Progress on adjusting biaxial strain in the (0001) plane to bring the density of K2TaNbO6 (R3m) to a target value

We want to find the biaxial strain in the (0001) plane at which the density of K2TaNbO6 (R3m) comes to 5.39 g/cm³, to within 0.02 g/cm³, using PBE calculations in GPAW. The setup allows runs at 0, +1.5, +3 and +4.5 % only, and nothing in between.

The first run, at +1.5 %, gives 5.51 g/cm³.

Our current value was too high. Physics helps here: stretching a crystal usually lowers its density. That fixes the side of the next setting, +3 %, and the run there gave 5.38 g/cm³. This lies close enough to the target value of 5.39 g/cm³, so no further runs are needed.